Finding the strain along [111] under uniaxial stress that gives MgAl2O4 (spinel) a target density

The aim of this search is to find the strain along [111] under uniaxial stress at which the density of MgAl2O4 (spinel) reaches 3.653 g/cm³, within 0.005 g/cm³. Each run is an LDA calculation in CP2K. The set of settings for which runs can be carried out is fixed to -1.2, 0, +1.2 and +2.4 %.

The starting point is +2.4 %, and the result there is 3.584 g/cm³. The next setting follows from the fact that stretching a crystal usually lowers its density. Since the value so far is too low, the run is made at +1.2 %, and the result is 3.611 g/cm³.

The last two results define a straight line that reaches the target at about -0.7 %. Since the closest setting available is -1.2 %, the next run uses it and gives 3.665 g/cm³. Since the results at -1.2 % and +1.2 % lie on either side of the target, the next run is placed between them, at 0 %. It gives 3.638 g/cm³. The search ends without a setting inside the tolerance. Between -1.2 % and 0 %, two adjacent settings, the result passes through 3.653 g/cm³, yet neither run is close enough. The nearer one is -1.2 %, giving 3.665 g/cm³, and a linear estimate puts the target at roughly -0.7 %.